Calculations with PET-MAD-S 1.6 in UPET serve to find the biaxial strain in the (0001) plane at which the volume per atom of Si4Ge (R3m) equals 20.173 Å³ within 0.050 Å³. No settings other than -1.5, -0.75, 0, +0.75 and +1.5 % were accessible to the calculations.

The initial run at 0 % yields 20.632 Å³. The result is too high, and because stretching a crystal usually gives it more volume, the search moves to -1.5 %, where the value is 20.179 Å³. This is close enough to the target, and two runs suffice.